Here is a search problem. Which of these 8 crystals of space group Pm that contain sulfur has an effective hole mass of 0.333 mₑ to within 0.010 mₑ? We answer it with GPAW at the PBE level, one candidate after another. The atomic positions and cell shapes were taken from a relaxation with PBEsol. From earlier calculations we already know the minimum direct gap of every candidate:

```
candidate     minimum direct gap (eV)
Ga4SeS3                         2.032
Cd2SeS                          0.810
HgPb3SeS3                       1.184
Al4SeS3                         1.974
Cd4TeSeS2                       0.325
Zn6Cd2TeSeS6                    0.658
In4SeS3                         1.466
MgZn2CdS4                       2.048
```

Among crystals of space group Pm that contain sulfur, a larger minimum direct gap has mostly gone with a larger effective hole mass in earlier results, which tells us where to look.

1. Our first calculation is for HgPb3SeS3, and it gives an effective hole mass of 0.302 mₑ.
2. Since the result is too low, Al4SeS3 comes next. Its minimum direct gap of 1.974 eV is larger. The calculation gives 0.872 mₑ.
3. Since the result exceeds the target, the next candidate has a smaller minimum direct gap. This is In4SeS3 (1.466 eV), which gives 0.330 mₑ.

This crystal fits the target, and the search is done.